## On the strain along [1-100] under uniaxial stress required for a prescribed maximum zone-centre phonon frequency without LO shift of ZnSnO3 (R3c)

Using the unnamed code at the PBEsol level, we search for the strain along [1-100] under uniaxial stress at which the maximum zone-centre phonon frequency without LO shift of ZnSnO3 (R3c) equals 663.49 cm⁻¹ within 0.60 cm⁻¹. Runs could be performed exclusively at 0, +1.5, +3 and +4.5 %, and no intermediate settings were considered.

A first calculation is made at +4.5 %, giving 655.85 cm⁻¹.

A result that is too low at the outermost setting leaves only one direction open. The subsequent run therefore used +1.5 %, for which the value was 663.21 cm⁻¹.

The value thus meets the target of 663.49 cm⁻¹ within the stated tolerance, and the search ends here after two runs.